The aim is to find which of 12 selenium vacancies has a defect formation energy of 2.883 eV, within 0.060 eV. The defect formation energy is calculated for one candidate at a time with PBE+D3(BJ) in the unnamed plane-wave code.

Values of the maximum shift of a host atom from earlier calculations are available for the candidates and are summarised below.

| candidate | crystal structure | defect | max. shift of a host atom (Å) |
|---|---|---|---|
| Sn2TeSeS2 | P3m1 | Se vacancy (site 2 of 2), cell of 35 atoms | 0.56 |
| Hf3SnSe8 | P-3m1 | Se vacancy (next to 3 Hf), cell of 35 atoms | 0.39 |
| AuSe | C2/m | Se vacancy, cell of 35 atoms | 1.71 |
| WMo3Se3S5 | Cm | Se vacancy (site 2 of 3), cell of 23 atoms | 0.06 |
| Mo4Se5S3 | Cm | Se vacancy (site 5 of 5), cell of 23 atoms | 0.07 |
| WMoSe2S2 | P3m1 | Se vacancy (site 1 of 4), cell of 35 atoms | 0.04 |
| Bi4Te2Se | R-3m | Se vacancy, cell of 27 atoms | 0.12 |
| Pt3Se4S2 | P-3m1 | Se vacancy (site 2 of 2), cell of 35 atoms | 0.07 |
| In8Se5S3 | Pm | Se vacancy (site 1 of 5), cell of 31 atoms | 0.30 |
| In6Se5S | Cm | Se vacancy (site 1 of 5), cell of 35 atoms | 0.36 |
| Nb2SeS3 | P3m1 | Se vacancy (site 2 of 2), cell of 35 atoms | 0.53 |
| Sb2Se3 | Pnma | Se vacancy (2-fold site), cell of 39 atoms | 0.22 |

Earlier results for selenium vacancies show that those with a larger maximum shift of a host atom mostly have a lower defect formation energy. This was used to guide the choice.

The first candidate is the Se vacancy in Sn2TeSeS2, with a defect formation energy of 1.317 eV. Too low a value calls for a smaller maximum shift of a host atom. The next candidate, the Se vacancy in WMoSe2S2 with 0.04 Å, gives 2.865 eV. This is the crystal being searched for, and the search ends after two runs.